Among 12 point defects in crystals that contain gallium I want to find one with a maximum gap near the Fermi level of 2.670 eV, within 0.100 eV. The maximum gap near the Fermi level is computed with r2SCAN in the unnamed plane-wave code for one candidate after another.

From earlier calculations I already know the distance to the site's neighbours of each candidate:

| candidate | crystal structure | defect | mean distance to neighbours (Å) |
|---|---|---|---|
| Al2GaN3 | P3m1 | Cd-doped, cell of 48 atoms | 2.15 |
| Sc5GaN6 | P-3m1 | Ti-doped, cell of 48 atoms | 2.16 |
| Ga2O3 | C2/m | Se-doped, cell of 40 atoms | 2.09 |
| Al2GaInO6 | R3 | Sn-doped, cell of 40 atoms | 2.08 |
| GaAgO2 | Pna2_1 | Pb-doped, cell of 32 atoms | 2.16 |
| Mg2GaCuSe4 | I-42m | As-doped, cell of 40 atoms | 2.48 |
| AlGaIn2As2P2 | Fmm2 | Sn-doped, cell of 32 atoms | 2.63 |
| GaInCu2O4 | Pmma | Pb-doped, cell of 32 atoms | 2.30 |
| AlGaInP3 | P3m1 | Mg-doped, cell of 24 atoms | 2.50 |
| Sc2GaInO6 | R3 | Sn-doped, cell of 40 atoms | 2.10 |
| AlGa5P6 | C222 | Si-doped, cell of 24 atoms | 2.39 |
| AlGaCu2S4 | I-42m | 25% Zn | 2.34 |

For point defects in crystals that contain gallium, I know from earlier results that the maximum gap near the Fermi level mostly falls as the distance to the site's neighbours rises. Where I need a smaller maximum gap near the Fermi level, I pick a candidate whose distance to the site's neighbours is larger.

My first choice is Si-doped AlGa5P6, with a result of 1.475 eV. Since the value lies below the target, I choose a crystal with a smaller distance to the site's neighbours. This is Ti-doped Sc5GaN6 (2.16 Å), which gives 0.495 eV. With Ti-doped Sc5GaN6 the value went the wrong way, contrary to the rule of thumb. Clearly the distance to the site's neighbours does not decide everything, and the search continues. Since the value lies below the target, I choose a crystal with a smaller distance to the site's neighbours. This is Sn-doped Al2GaInO6 (2.08 Å), which gives 3.315 eV. Drawing a straight line through the two latest points, I expect the target at a distance to the site's neighbours of about 2.10 Å. I take Sn-doped Sc2GaInO6, at 2.10 Å, the nearest one left, and obtain 3.614 eV. The result for Sn-doped Sc2GaInO6 moved away from the target, against the rule of thumb, so the distance to the site's neighbours is not all that matters. I carry on with the search. Since the value lies above the target, I choose a crystal with a larger distance to the site's neighbours. This is Cd-doped Al2GaN3 (2.15 Å), which gives 2.703 eV. This is close enough to the target of 2.670 eV, so I stop here with this crystal after five runs.